Here the task is to find which biaxial strain in the (001) plane gives W (bcc) a product of resistivity and mean free path of 8.31 ×10⁻¹⁶ Ω m², within 0.06 ×10⁻¹⁶ Ω m², and r2SCAN calculations in the unnamed code do the work. What we have to work with is a fixed set of settings, namely -3, -2, -1 and 0 %.

Beginning at 0 %, the result is 9.01 ×10⁻¹⁶ Ω m². The first run lay at the limit of the available settings, and its value is too high. Of the settings left, −1 % is taken next. The result is 8.74 ×10⁻¹⁶ Ω m².

The linear estimate from the last two runs is about −2.6 %. We take −3 %, as close as we can get, which gives 7.84 ×10⁻¹⁶ Ω m². Drawing a straight line through the last two points puts the target near −2.0 %, so we go to −2 %, the closest available setting, and get 8.34 ×10⁻¹⁶ Ω m². That is close enough, and with four runs made the search is finished.